This section determines the biaxial strain in the (100) plane that brings the product of resistivity and mean free path of IrO2 (rutile) to 12.07 ×10⁻¹⁶ Ω m² within 0.01 ×10⁻¹⁶ Ω m². The calculations use r2SCAN in the unnamed code. The setting must come from the list -2.25, -1.5, -0.75 and 0 %, as these are the only values at which a run is possible.

A first calculation at -1.5 % returns 11.84 ×10⁻¹⁶ Ω m². The result lies below the target. Since a single run does not show the direction, we try -0.75 % next and obtain 11.88 ×10⁻¹⁶ Ω m². We continue in the same direction, since the last step does not go far enough, and run at 0 %. This gives 12.07 ×10⁻¹⁶ Ω m². This meets the target 12.07 ×10⁻¹⁶ Ω m² within the tolerance and ends the search after three runs.